The question here is which biaxial strain in the (0001) plane brings the density of LuAlO3 (R3m) to 7.19 g/cm³, with a tolerance of 0.01 g/cm³. The runs were done with PBE in VASP. The set of possible settings is limited to -3, -2, -1 and 0 %.

The search begins with a run at 0 %, which gives 7.11 g/cm³.

So far the result is too low, and stretching a crystal usually lowers its density. That points to -1 % as the next setting. It gives 7.19 g/cm³.

That is close enough to the target of 7.19 g/cm³, and the search stops.